## How share of Ga replaced by Al controls the Young's modulus of MgGa4CdO8 (F-43m)

The task: find the share of Ga replaced by Al at which the Young's modulus of MgGa4CdO8 (F-43m) comes to 173.0 GPa, within 1.0 GPa. The runs use MACE-MPA-0+D3(BJ) in MACE. We may pick from 25, 50, 75 and 100 %. No other setting can be run.

The first run, at 100 %, gives 198.2 GPa.

At the end of the range, the first run gave a value that is too high. That leaves settings on one side only. Next is 50 %, which gives 181.3 GPa.

The linear estimate from the last two runs is 25 %. Nearest to that is 25 %, which gives 173.3 GPa.

The result matches 173.0 GPa within the tolerance. We stop here.